Search among crystals of space group R-3m for a target maximum zone-centre phonon frequency without LO shift

The aim of this search is a maximum zone-centre phonon frequency without LO shift of 532.4 cm⁻¹ within 20.0 cm⁻¹ among 11 crystals of space group R-3m. The maximum zone-centre phonon frequency without LO shift of each candidate was calculated individually with MACE-MPA-0 in MACE 0.3.16. Each candidate's volume per atom was already available from earlier calculations. I list them here.

| candidate | volume per atom (Å³) |
|---|---|
| NaTiO2 | 10.94 |
| Nb2V2MoC5 | 10.27 |
| HgPb2B2O6 | 14.05 |
| NbAlC2 | 10.76 |
| SrPd4O8 | 15.63 |
| CoAgAs4 | 18.73 |
| YAl3N4 | 9.95 |
| LuYCu6 | 16.97 |
| NbMo3 | 16.28 |
| NaAg7O4 | 19.07 |
| TiCo4W | 12.28 |

In earlier results for crystals of space group R-3m, the ones whose volume per atom is larger mostly have a maximum zone-centre phonon frequency without LO shift that is lower. This trend, which I apply only within crystals of space group R-3m, guided the choice. Starting with Nb2V2MoC5, I obtain 628.7 cm⁻¹. Since the result exceeds the target, the next candidate has a larger volume per atom. I took NaTiO2 (10.94 Å³) and obtained 534.1 cm⁻¹. With this result, the crystal meets the target value 532.4 cm⁻¹, and no further candidates were needed.